### A target band gap among crystals of space group I-4

Which of 13 crystals of space group I-4 has a band gap of 1.503 eV, within 0.100 eV? To answer this, candidates are calculated one after another with PBEsol in VASP 6.6.1. Values of volume per atom from earlier calculations are collected for all candidates in the following table.

| candidate | volume per atom (Å³) |
|---|---|
| NaLiGa2S4 | 21.359 |
| LaScAlBiO6 | 11.788 |
| ScInAg2S4 | 23.535 |
| Zr2HfSiO8 | 10.550 |
| ZnCdSnPbAs4 | 27.209 |
| AgSnBO4 | 13.195 |
| MgZnSi2Sb4 | 28.611 |
| BaCdWMoO8 | 14.286 |
| ScAlCuAgS4 | 20.393 |
| ScTaGe2O8 | 9.963 |
| HfZnCu2Se4 | 22.411 |
| Ga2CdSe4 | 25.268 |
| YScNb2O8 | 11.425 |

For crystals of space group I-4, earlier results show that a larger volume per atom mostly goes with a smaller band gap, and the choice of candidates followed this trend.

We start with BaCdWMoO8, which gives a band gap of 2.567 eV. Because this is too high, we move to a larger volume per atom and calculate ScAlCuAgS4, whose volume per atom is 20.393 Å³. This gives 1.544 eV. The result matches the target of 1.503 eV within the tolerance, so this crystal is the one sought.